### Searching among crystals that contain hafnium for a target formation energy

Which of 13 crystals that contain hafnium has a formation energy of -0.9604 eV/atom, within 0.1000 eV/atom? To answer this, the formation energy was calculated one candidate at a time using PBEsol in VASP. The mean atomic mass of every candidate is already known and is listed in the table below.

| candidate | mean atomic mass (u) |
|---|---|
| Hf2Ti3MoN6 (Cm) | 56.71 |
| SrHfSb2Se2 (P4mm) | 111.26 |
| HfTa3Se3O5 (Pmm2) | 86.52 |
| Zr2HfS6 (I4/mmm) | 61.48 |
| Hf3Nb5N8 (Pmm2) | 69.50 |
| Hf2TiSi3 (P-3m1) | 81.52 |
| HfRu2W (Pmmm) | 141.12 |
| Hf3SiO8 (P2/m) | 57.63 |
| Hf2Al3Cu (Cm) | 83.58 |
| Zr2Hf2CN3 (R-3m) | 74.18 |
| ScHfAl (P4/nmm) | 83.48 |
| Hf2SiGeO8 (Immm) | 48.81 |
| Hf3Ta3Al6C10 (P-3m1) | 61.83 |

Previous results for crystals that contain hafnium reveal a tendency for a higher mean atomic mass to accompany a higher formation energy, and the candidates were chosen with this in mind. The first candidate is Hf3SiO8, whose formation energy comes out as -3.3271 eV/atom. The result is too low, which points to a higher mean atomic mass. The next candidate is therefore SrHfSb2Se2, with a mean atomic mass of 111.26 u, and it gives -0.9474 eV/atom. Since this result lies within the tolerance, this crystal is the one being looked for, and the search was complete after two runs.